# A screen of films that contain lithium by surface energy

Which of 12 films that contain lithium has a surface energy of 0.5 J/m², within 0.1 J/m²? The surface energy is calculated for one candidate at a time. The calculations use MACE-MPA-0+D3(BJ) in MACE 0.3.16. Earlier calculations give the mean nearest-neighbour distance of each candidate. The table lists them.

| candidate | crystal structure | film | mean nearest-neighbour distance (Å) |
|---|---|---|---|
| LiTaO3(010) | Cmcm | 11.3 Å | 1.8962 |
| LiGaO2(100) | Pna2_1 | 8.1 Å | 1.8234 |
| Ba2LiReO6(110) | Fm-3m | 5.7 Å | 2.0353 |
| Li2PdO2(010) | Immm | 5.7 Å | 1.9412 |
| Rb2LiFeF6(11-20) | P-3m1 | 12.1 Å | 2.1251 |
| CaLi4N2(110) | I4_1/amd | 5.3 Å | 1.9866 |
| Li2GeO3(100) | Cmc2_1 | 14.4 Å | 1.8101 |
| CsLi2Cl3(110) | Cmcm | 7.3 Å | 2.5015 |
| SrLi4N2(110) | I4_1/amd | 4.0 Å | 1.9679 |
| Li2NbSbO6(11-20) | R-3 | 5.1 Å | 1.9244 |
| LiInSe2(010) | Pna2_1 | 4.3 Å | 2.5058 |
| LiBeAs(001) | P4/nmm | 18.2 Å | 2.4145 |

Among films that contain lithium, a larger mean nearest-neighbour distance mostly goes with a lower surface energy. Earlier results show this. We use it to pick the next candidate.

Start with Li2NbSbO6(11-20). The calculation gives 1.1 J/m². That is too high. So the next crystal should have a larger mean nearest-neighbour distance. The choice is Rb2LiFeF6(11-20), with a mean nearest-neighbour distance of 2.1251 Å. It gives 0.5 J/m². The search ends here. This crystal is the one sought.